For In2AsP (P-4m2), we look for the biaxial strain in the (001) plane at which the strain normal to the plane equals 1.3 % to within 0.3 %. Each run uses PBEsol in VASP 6.6.1. Calculations can be done at -2.4, -1.2, +1.2 and +2.4 % only, which sets the resolution of the answer.

A first run at +1.2 % yields -1.3 %. The current result is too low, and a crystal that is stretched in a plane usually gets thinner across it. The search accordingly continues with -2.4 % and obtains 2.7 %.

From the last two runs, a linear estimate gives -1.1 %. At -1.2 %, the closest available setting, the result is 1.3 %. With this, the target is met and the search is complete.

Below, the runs described above are listed in the sequence in which they were made.

| strain (%) | normal strain (%) |
|---|---|
| 1.2 | -1.3 |
| -2.4 | 2.7 |
| -1.2 | 1.3 |